### Finding the pressure that gives Li2TaNbO6 (R-3) a chosen mean nearest-neighbour distance

Which pressure gives Li2TaNbO6 (R-3) a mean nearest-neighbour distance of 1.97 Å, within 0.01 Å? Runs with PBE in Quantum ESPRESSO settle it. Runs are possible only at the following settings: 0, 2, 4 and 8 GPa.

First run: 0 GPa, result 2.00 Å. The value so far is too high. Since pressure usually brings the atoms closer together, the next setting is 4 GPa. It gives 1.97 Å. This meets the target of 1.97 Å within the tolerance, and the search ends after two runs.